Goal: among 13 crystals that contain palladium, find one with a density of 10.3 g/cm³, within 0.3 g/cm³. Density is calculated one candidate at a time with EAM in LAMMPS 22 Jul 2025. Candidates with their known mean atomic mass:

| candidate | mean atomic mass (u) |
|---|---|
| FeAgPd6 (P4/mmm) | 100.28 |
| Au2PdPt (P-6m2) | 173.86 |
| Pd3Pt5Mo4 (C2) | 139.87 |
| FeCoNiPd (R3m) | 69.97 |
| CoNi2Pd4Pt (R3m) | 99.63 |
| Co4PdPt (R-3m) | 89.54 |
| CoPd2Pt (Cm) | 116.71 |
| Co2Cu4PdPt (P4mm) | 84.19 |
| FePd3 (C2/m) | 93.78 |
| FeNi2Pd2Pt (C2) | 96.86 |
| AuPd2 (CdI2 type) | 136.60 |
| Fe6CoPd (Amm2) | 62.55 |
| PdPt4 (R-3m) | 177.35 |

Earlier results on crystals that contain palladium show a trend: where mean atomic mass is higher, density is mostly higher. Candidates are chosen with this in mind. Pd3Pt5Mo4 is run first and gives 15.0 g/cm³. This is too high, so a crystal with a lower mean atomic mass comes next: Co4PdPt, whose mean atomic mass is 89.54 u. It gives 11.3 g/cm³. From a linear estimate, the target lies at a mean atomic mass of about 75.94 u. FeCoNiPd has 69.97 u and yields 9.4 g/cm³. Line through the last two results: mean atomic mass ≈ 79.24 u. Nearest candidate left is Co2Cu4PdPt at 84.19 u. It gives 11.3 g/cm³. After four runs, the search stops here. The trend in the results and the search rule place the wanted mean atomic mass between 69.97 u and 84.19 u, and no untried crystal has a value there. The nearest was FeCoNiPd's, at 9.4 g/cm³.